Tuning the density of Sc7InN8 (P2/m) by biaxial strain in the (001) plane

The aim was to find the biaxial strain in the (001) plane at which the density of Sc7InN8 (P2/m) reached 4.59 g/cm³, within 0.02 g/cm³. This was done with PBE calculations in VASP. Only the settings -3, -1.5, 0, +1.5 and +3 % were available for the runs.

Starting at 0 %, the first result was 4.79 g/cm³.
The value so far was too high. Since stretching a crystal usually lowers its density, the next run used +1.5 %, which gave 4.68 g/cm³.
A straight line through the last two runs reached the target at about +2.7 %. The nearest available setting was +3 %, which gave 4.58 g/cm³.
That value was close enough to 4.59 g/cm³, and no further runs were made. In total the search took three runs.